At what share of In replaced by Al does the volume per atom of In4SbAsP2 (Pmm2) come to 24.949 Å³, give or take 0.300 Å³? This search answers the question with PET-OMat-S calculations run in UPET. Runs are available at 0, 25, 50, 75 and 100 % and at no other settings.

The first run, at 50 %, gives 26.337 Å³. The result is too high, but a single run says nothing about which way to go. A second run at 100 % gives 23.607 Å³. The linear estimate from the last two runs is about 75 %. The nearest setting we can use is 75 %, and it gives 25.009 Å³. That is within the tolerance, and the search stops here, after three runs in total.